**Selecting one of the crystals of space group I-42m by its formation energy**

This section searches 12 crystals of space group I-42m for a formation energy of -2.69 eV/atom, with a tolerance of 0.04 eV/atom. The formation energy is calculated for each candidate in turn, with LDA in CP2K. The candidates and their mean nearest-neighbour distance, as found in earlier calculations, are as follows.

| candidate | mean nearest-neighbour distance (Å) |
|---|---|
| Al2CuAgTe4 | 2.5804 |
| MgAg2SiSe4 | 2.3977 |
| Mg2ZnCdS4 | 2.3664 |
| Rb2HgSnTe4 | 2.9914 |
| Zn4TeSe2S | 2.3761 |
| Mg2AlAgSe4 | 2.4533 |
| Al4GeSb2Te | 2.5206 |
| TiAl2PbO6 | 1.9474 |
| Ag2HgSiTe4 | 2.6179 |
| RbAg2SbTe4 | 2.8541 |
| Ag2HgSnSe4 | 2.5695 |
| Zn2GaAgS4 | 2.3032 |

In earlier results for crystals of space group I-42m, mean nearest-neighbour distance and formation energy have mostly risen together, a larger mean nearest-neighbour distance going with a higher formation energy. This helps decide which candidate to try.

1. The search starts with Al2CuAgTe4, whose formation energy comes out as -0.31 eV/atom.
2. Since the value is too high, the search turns to a smaller mean nearest-neighbour distance, choosing TiAl2PbO6 (1.9474 Å). It gives -2.68 eV/atom.

The result for TiAl2PbO6, -2.68 eV/atom, meets the target, ending the search after two runs.